From a set of 8 films with (001) faces that contain tungsten, a crystal with a density of states near the Fermi level of 1.2 states/eV per atom, allowing a deviation of 0.1 states/eV per atom, is to be found. Each candidate is calculated individually in GPAW 26.7.0 at the PBE level.

Values of mean nearest-neighbour distance from earlier calculations are given for each candidate in the following table.

| candidate | crystal structure | film | mean nearest-neighbour distance (Å) |
|---|---|---|---|
| NbW2(001) | I4/mmm | 14.5 Å | 2.7209 |
| WO2(001) | P4_2/mnm | 6.8 Å | 1.9380 |
| WMo6(001) | C2/m | 10.4 Å | 2.6215 |
| NbW(001) | P2_1/m | 5.3 Å | 2.5540 |
| PdWSi(001) | Pnma | 14.9 Å | 2.4609 |
| TaNbWGe6(001) | – | 14 Å, W at the surface | 2.6002 |
| WGe2(001) | I4/mmm | 16.6 Å | 2.6994 |
| W(001) | – | 14 Å, W at the surface | 2.7055 |

In earlier results for films with (001) faces that contain tungsten, the density of states near the Fermi level is mostly higher when the mean nearest-neighbour distance is larger. The selection of candidates is based on this. For WO2(001), the first candidate, the calculated density of states near the Fermi level is 0.2 states/eV per atom. A larger mean nearest-neighbour distance is sought in the next candidate because the last result lies below the target. This leads to W(001), with 2.7055 Å, which gives 0.8 states/eV per atom. This result is below the target, so a crystal with a larger mean nearest-neighbour distance is taken next: NbW2(001), whose mean nearest-neighbour distance is 2.7209 Å. It gives 1.2 states/eV per atom. The search ends here, since this crystal reaches the target of 1.2 states/eV per atom within the tolerance after three runs.